Goal: a minimum direct gap of 0.44 eV, to within 0.10 eV. The candidates are 10 crystals that contain germanium. LDA calculations in SIESTA 5.4.2 are run for one at a time. Earlier calculations give the mean nearest-neighbour distance of each candidate. The table lists them.

| candidate | mean nearest-neighbour distance (Å) |
|---|---|
| KGaGeO4 (P6_3) | 1.920 |
| SiGe (Pmma) | 2.379 |
| Ge3Te2Se (P-3m1) | 2.890 |
| NaAlGe (half-Heusler) | 2.703 |
| SiGeO4 (I4_1md) | 1.783 |
| GeTe (rock salt) | 2.961 |
| ZrPtGe (half-Heusler) | 2.642 |
| MgGeO3 (R-3) | 1.900 |
| GeTe (Pnma) | 2.936 |
| NaLiTa2Ge2O10 (C2) | 1.852 |

Earlier results for crystals that contain germanium show a trend. Those with a larger mean nearest-neighbour distance mostly have a smaller minimum direct gap. This guides the choice. We start with Ge3Te2Se. The result is 0.25 eV. This falls short. A smaller mean nearest-neighbour distance should help, so NaAlGe is tried. Its mean nearest-neighbour distance is 2.703 Å, its result 0.42 eV. It meets the tolerance. This crystal is the answer, found after two runs.